### Picking one of the crystals that contain phosphorus by its density

The task was to find a crystal with a density of 2.447 g/cm³, within 0.080 g/cm³, among 10 crystals that contain phosphorus. Calculations used PBEsol in Quantum ESPRESSO 7.5, one crystal after another.

The table below lists the known mean atomic mass of each candidate.

| candidate | structure | mean atomic mass (u) |
|---|---|---|
| Ca3P2 | P-3m1 | 36.4 |
| Si3Sn3P8 | P-6 | 49.2 |
| Mo2P2O | R-3m | 54.0 |
| AlGa5P6 | P3m1 | 46.8 |
| In4SbAs2P | P-42m | 95.2 |
| In7P6N | Imm2 | 71.7 |
| AlGa2P2N | Imm2 | 40.4 |
| Sc2AlGa3P6 | P31m | 42.7 |
| AlGa5PN5 | P3m1 | 39.7 |
| Ga5As3P2 | Imm2 | 63.5 |

We relied on a trend seen in crystals that contain phosphorus. Where the mean atomic mass was higher, the density was mostly higher too. The next candidate was picked on that basis.

A first calculation on AlGa5PN5 gave a density of 5.295 g/cm³.

Above the target. A crystal with a lower mean atomic mass was needed. We took Ca3P2 (36.4 u), which gave 2.401 g/cm³.

This was the one. It met the target of 2.447 g/cm³, and the search ended after two runs.